Which of 12 crystals that contain sulfur has a longitudinal speed of sound of 4.73 km/s, within 0.10 km/s? We calculate the longitudinal speed of sound for one candidate at a time, using PBEsol in the unnamed plane-wave code.

Earlier calculations give the volume per atom for each candidate. They are listed in the table below.

\begin{tabular}{lr}
\hline
candidate & volume per atom (Å³) \\
\hline
In2TeS (Pmn2\_1) & 27.446 \\
Sc2AsS (R-3m) & 18.438 \\
Zn3Be2SeS4 (I-4m2) & 17.679 \\
Zn5TeSeS3 (R3m) & 21.472 \\
ZnHg4S5 (I-4m2) & 24.006 \\
HfSiS4 (I4\_1/amd) & 20.455 \\
In2Cu2Se3S (C2) & 23.188 \\
AlIn3S6 (R3) & 20.628 \\
In2SeS (P4/mmm) & 23.257 \\
Zn3TeSeS (P3m1) & 23.050 \\
LiAl2AgS4 (I-4) & 20.104 \\
PbSnS2 (P4/mmm) & 24.755 \\
\hline
\end{tabular}

For crystals that contain sulfur, earlier results show that the volume per atom and the longitudinal speed of sound mostly move in opposite ways. So a larger volume per atom points to a lower longitudinal speed of sound. I chose candidates with this in mind.

First we calculate Zn3Be2SeS4. It gives 5.92 km/s. The value is too high, so the next crystal needs a larger volume per atom. We try HfSiS4 (20.455 Å³) and get 5.83 km/s. Since the result is too high, we look for a larger volume per atom. In2SeS has 23.257 Å³. Its result is 3.84 km/s. A straight line through the last two results puts the target at a volume per atom of about 22.004 Å³. Of the crystals left, Zn5TeSeS3 comes closest, at 21.472 Å³. It gives 4.70 km/s. This is within the tolerance. So this crystal is the one, found after four runs.